**Screening crystals of space group R3m that contain fluorine for a given formation energy**

Among 8 crystals of space group R3m that contain fluorine, we look for one with a formation energy of -0.9754 eV/atom, within 0.0500 eV/atom. Each candidate is calculated in turn with rev-vdW-DF2 in Quantum ESPRESSO. The mean atomic mass of each candidate is already known and listed below.

```
candidate,mean atomic mass (u)
ScInH2F2,33.3
ScCuH2F2,24.8
KScH2F2,20.7
TlSbPF,94.0
CuBiNF,76.4
Ga2PF,47.4
NaScH2F2,18.0
ScAuH2F2,47.0
```

For crystals of space group R3m that contain fluorine, previous calculations show a trend: the mean atomic mass and the formation energy mostly rise together. A higher mean atomic mass therefore suggests a higher formation energy. We begin with NaScH2F2. Its formation energy comes out as -1.9707 eV/atom. The result is below the target. We turn to CuBiNF, whose mean atomic mass is higher at 76.4 u, and obtain -0.1942 eV/atom. A straight line through the last two results puts the target at a mean atomic mass of about 50.7 u. Of the remaining candidates, Ga2PF comes nearest, with 47.4 u, and it gives -0.9806 eV/atom. This result lies within the tolerance, which identifies the crystal being searched for.